### Substitution energy among point defects in crystals that contain oxygen

For 9 point defects in crystals that contain oxygen, the substitution energy is calculated successively with PBE+D3(BJ) in VASP 6.6.1 until one is found with a value of -2.65 eV, within 0.50 eV.

The table below lists the change in volume per atom of every candidate, taken from earlier calculations.

```
candidate,crystal structure,defect,change in volume (%)
HgO,P3_221,"Cl-doped, −0.75% biaxial strain in the (0001) plane, cell of 24 atoms",1.999
SbOF,Pnma,"S-doped, cell of 24 atoms",3.605
LuScBr2O2,P4mm,"Te-doped, cell of 24 atoms",2.342
Ti2CO2,I-4m2,"N-doped, cell of 25 atoms",-2.259
VAsO5,Pmn2_1,"P-doped, cell of 28 atoms",-1.517
Al3NO3,R-3m,"Ge-doped, cell of 28 atoms",7.635
MgAl2SiO6,P-3m1,"Au-doped, cell of 40 atoms",1.949
BiIO,P4/nmm,"Sn-doped, cell of 24 atoms",-0.729
CdH2O2,P-3m1,"F-doped, −1.6% biaxial strain in the (0001) plane, cell of 30 atoms",2.473
```

Among point defects in crystals that contain oxygen, previous calculations indicate that a larger change in volume per atom generally accompanies a higher substitution energy. The search is directed accordingly. For Cl-doped HgO, the first candidate, the substitution energy is found to be 0.70 eV. This result is too high, so a crystal with a smaller change in volume per atom is taken next: Sn-doped BiIO, whose change in volume per atom is -0.729 %. It gives 0.60 eV. The value lies above the target. The next candidate is therefore N-doped Ti2CO2, with a smaller change in volume per atom of -2.259 %, and its calculation yields -2.73 eV. The result matches the target of -2.65 eV, so this crystal is the one sought, found after three runs.